# Finding the biaxial strain in the (0001) plane at which ScIn3O6 (R3) reaches a target minimum direct gap

Calculations with PBEsol in GPAW were used to determine the biaxial strain in the (0001) plane at which ScIn3O6 (R3) attains a minimum direct gap of 2.13 eV, within 0.02 eV. Only the settings -1.5, 0, +1.5 and +3 % are accessible in the present set of runs.

The first run, at 0 %, gives 2.24 eV. A second run at +1.5 %, made because the first value was too high and the direction not yet known, yields 2.13 eV. This lies within the tolerance, and the search for 2.13 eV ended after two runs.